**Screening crystals of space group P-3m1 by band gap**

I wanted to find, among 9 crystals of space group P-3m1, one with a band gap of 1.374 eV give or take 0.100 eV. Each candidate was calculated in turn with PBE in CP2K. From earlier calculations I already had the formation energy of each candidate:

| candidate | formation energy (eV/atom) |
|---|---|
| Cs2LiPb3I9 | -1.027 |
| Sr2MgNb2PbO9 | -2.623 |
| Al2InN3 | -0.601 |
| AlGaCu2Se4 | -0.375 |
| AlMo4P2C | -0.261 |
| Y3Al2GaO9 | -2.909 |
| PdPtS2 | -0.145 |
| TiSiO4 | -2.789 |
| In2Au3 | -0.168 |

For crystals of space group P-3m1, earlier results show that those with a higher formation energy mostly have a smaller band gap, so I used that to guide the choice.

1. The first run, on AlMo4P2C, gives 0.000 eV.
2. To bring the value up, Cs2LiPb3I9 is chosen for its lower formation energy (-1.027 eV/atom). Result: 1.430 eV.

That matches 1.374 eV, so this is the crystal I was after, found in two runs.